### Screening crystals of two elements by effective electron mass

Among 11 crystals of two elements, which one reaches an effective electron mass of 0.391 mₑ, within 0.010 mₑ? Calculations with PBEsol in FLEUR go through them one at a time. The geometries come from an earlier relaxation with r2SCAN. For every candidate, earlier calculations provide the band gap, listed below.

```json
[
  {"candidate": "Li3Sb", "structure": "P6_3/mmc", "band gap (eV)": 0.5},
  {"candidate": "CaSe", "structure": "rock salt", "band gap (eV)": 2.0},
  {"candidate": "GaP", "structure": "wurtzite", "band gap (eV)": 1.3},
  {"candidate": "BeTe", "structure": "zinc blende", "band gap (eV)": 1.9},
  {"candidate": "K3Sb", "structure": "P6_3/mmc", "band gap (eV)": 0.4},
  {"candidate": "CaO", "structure": "rock salt", "band gap (eV)": 3.6},
  {"candidate": "MgSe", "structure": "rock salt", "band gap (eV)": 1.8},
  {"candidate": "Rb2Se", "structure": "antifluorite", "band gap (eV)": 1.7},
  {"candidate": "NaCl", "structure": "rock salt", "band gap (eV)": 5.0},
  {"candidate": "CdTe", "structure": "zinc blende", "band gap (eV)": 0.6},
  {"candidate": "CsF", "structure": "rock salt", "band gap (eV)": 5.3}
]
```

Earlier results for crystals of two elements show that those with a larger band gap mostly have a larger effective electron mass, which helps guide the choice.

The search opens with K3Sb, and the result is 0.104 mₑ. That is too low, so a crystal with a larger band gap is next: CaO, whose band gap is 3.6 eV. It gives 0.559 mₑ. By a straight line through the two latest points, the target corresponds to a band gap of about 2.4 eV. We pick CaSe, at 2.0 eV, and get 0.386 mₑ. This crystal fits the target, and the search ends here.